In this exercise, the biaxial strain in the (001) plane is varied until the minimum direct gap of SiGeO4 (P2_1/c) lies within 0.020 eV of 4.899 eV. The minimum direct gap is calculated with mBJ in VASP 6.6.1. The crystal structures were relaxed beforehand with r2SCAN, a different method from the one used for these values. For this exercise, the available settings are limited to 0, +0.75, +1.5 and +2.25 %.

The first run, at +0.75 %, gives 4.775 eV. At this point the result is too low, but one run cannot show the direction. A second run at +1.5 % yields 4.669 eV. Drawing a straight line through the last two results gives an estimate of about -0.13 %. We run at 0 %, the nearest available setting, and get 4.887 eV. With this, the result is within the tolerance and we stop after three runs.